At what biaxial strain in the (0001) plane does the volume per atom of Zn3CdO4 (P3m1) reach 13.34 Å³, within 0.02 Å³? This is determined by calculations with MACE-MPA-0 in MACE. The available settings are limited to -1.5, -0.75, 0, +0.75 and +1.5 %, and no runs can be made at other values.

The initial run at +0.75 % gives a value of 13.57 Å³. It is known that stretching a crystal usually gives it more volume. With the current value too high, this points to -0.75 % as the next setting, which gives 13.35 Å³. This agrees with the target of 13.34 Å³ within the tolerance. The search stops.